### Finding a prescribed formation energy within crystals with the half-Heusler structure that contain selenium

The task is to find, among 8 crystals with the half-Heusler structure that contain selenium, a crystal whose formation energy is −1.069 eV/atom, with a tolerance of 0.030 eV/atom. Each candidate is calculated in turn using r2SCAN in VASP.

The mean atomic mass is already known for every candidate and is listed in the table below.

```json
[
  {"candidate": "RbNaSe", "mean atomic mass (u)": 62.5},
  {"candidate": "RbAgSe", "mean atomic mass (u)": 90.8},
  {"candidate": "ZrSeO", "mean atomic mass (u)": 62.1},
  {"candidate": "CsNaSe", "mean atomic mass (u)": 78.3},
  {"candidate": "RbLiSe", "mean atomic mass (u)": 57.1},
  {"candidate": "ScRhSe", "mean atomic mass (u)": 75.6},
  {"candidate": "KNaSe", "mean atomic mass (u)": 47.0},
  {"candidate": "RbCuSe", "mean atomic mass (u)": 76.0}
]
```

Among crystals with the half-Heusler structure that contain selenium, a higher mean atomic mass has mostly gone together with a higher formation energy in earlier results, and this is used to choose among the candidates. The first candidate is ScRhSe, whose formation energy comes out as −1.167 eV/atom. Since the value falls short of the target, the next candidate should have a higher mean atomic mass. This is CsNaSe, at 78.3 u, which yields −1.078 eV/atom. The result fits the target, so this is the crystal in question. In all, two runs were made.